This search looks among 10 crystals that contain platinum for one with a longitudinal speed of sound of 4.3 km/s, within 0.1 km/s. Candidates are calculated one by one with PBEsol in the unnamed plane-wave code.

Earlier calculations report the volume per atom for all candidates. The values are collected in the following table.

| candidate | structure | volume per atom (Å³) |
|---|---|---|
| Ti4Pt4Si3Ge | P-43m | 16.773 |
| Cs4PdPt | R-3m | 43.451 |
| PtSn2 | fluorite | 22.442 |
| Al6Co3PtRu2 | P4/mmm | 12.455 |
| AgPtMo2 | Pmm2 | 15.240 |
| NiPtSi2 | Pmn2_1 | 13.437 |
| Cs2PtI3Cl | Amm2 | 44.578 |
| TiPtMo2 | P4_2/mmc | 15.269 |
| Cu2AgPt | P4mm | 13.564 |
| Ta8Ni3Pt | P422 | 15.741 |

We choose candidates using a trend in earlier results for crystals that contain platinum. In these, the longitudinal speed of sound is mostly lower when the volume per atom is larger.

First, Cs2PtI3Cl is calculated. The result is 1.8 km/s. Too low. A crystal with a smaller volume per atom is next. PtSn2 has 22.442 Å³ and gives 3.6 km/s. A linear estimate from the last two results gives a volume per atom of about 13.834 Å³. The closest remaining candidate is Cu2AgPt, at 13.564 Å³. It gives 4.3 km/s. The result is close enough to the target of 4.3 km/s. This crystal is the answer, found after three runs.